For MnPdTe2 (P-3m1), we seek the thickness of a film with (10-10) faces at which the mean nearest-neighbour distance equals 2.7549 Å within 0.0020 Å, using CHGNet 0.3.0 calculations in the chgnet package. For reference, the available settings are 3.6, 7.1, 10.7 and 14.3 Å, and no others.

We begin at 3.6 Å, which gives 2.7434 Å. Since the first run already used the outermost setting and fell short, only one side of the range is left to try. With 7.1 Å, the value comes out at 2.7535 Å. That is close enough to the target of 2.7549 Å, and the search stops here.